Which of 15 crystals that contain zirconium has a formation energy of -1.72 eV/atom, to within 0.04 eV/atom? To answer this, the formation energy is calculated for one candidate at a time, with PBE+D3(BJ) in VASP.

The following table shows the mean nearest-neighbour distance of the candidates, as found in earlier calculations.

\begin{tabular}{lrr}
\hline
candidate & structure & mean nearest-neighbour distance (Å) \\
\hline
ZrSe2 & P6\_3/mmc & 2.70 \\
ZrHfTi2S8 & P2/m & 2.45 \\
MgZrO3 & P4mm & 2.01 \\
ZrBr4 & P2/c & 2.55 \\
LiZr3Se6 & P-3m1 & 2.67 \\
Zr2HfTaSe8 & C2/m & 2.65 \\
ZrHfBr3Cl5 & P1 & 2.43 \\
ZrHf3S8 & P-3m1 & 2.54 \\
ZrHf2TiBr4N4 & Fmm2 & 2.27 \\
Zr3HfSe6S2 & Pm & 2.61 \\
ZrSnSe2S2 & Cm & 2.61 \\
ZrHfSn2Se4S4 & C2/m & 2.61 \\
Zr2TiTaSe8 & C2/m & 2.63 \\
ZrHfTe2S2 & Pm & 2.65 \\
ZrPtAs2Cl2 & P2/m & 2.50 \\
\hline
\end{tabular}

Within crystals that contain zirconium, earlier calculations suggest that a larger mean nearest-neighbour distance usually comes with a higher formation energy. That tendency guides which candidate is tried next.

1. First, ZrBr4 is calculated, giving -1.64 eV/atom.
2. That is too high, so the next candidate is a crystal with a smaller mean nearest-neighbour distance: ZrHf3S8, whose mean nearest-neighbour distance is 2.54 Å. It gives -1.69 eV/atom.

This crystal is therefore the one we were looking for, and no further candidates need checking.